At which share of S replaced by Se would the Debye temperature of K2S (antifluorite) come to 233 K, within 3 K? This was determined by PBEsol calculations in VASP 6.6.1. Runs were possible only at the following settings: 0, 25, 50, 75 and 100 %.

The first run, at 75 %, gave 202 K. As the value fell short of the target and one run could not show the direction, a second run was made at 100 %. It returned 192 K. The step had moved the value the wrong way. A run on the other side, at 50 %, gave 213 K. From the last two runs, a linear estimate placed the target near 2 %. The nearest available setting, 0 %, gave 241 K. The last two runs, joined by a straight line, pointed to about 14 %. At 25 %, the closest available setting, the result was 226 K. The search ended without a setting that met the tolerance. The target of 233 K lay between the results for the neighbouring settings 0 % and 25 %, but neither was close enough. The closer of the two was 25 %, with 226 K. A straight line between the two results reached the target at about 13 %.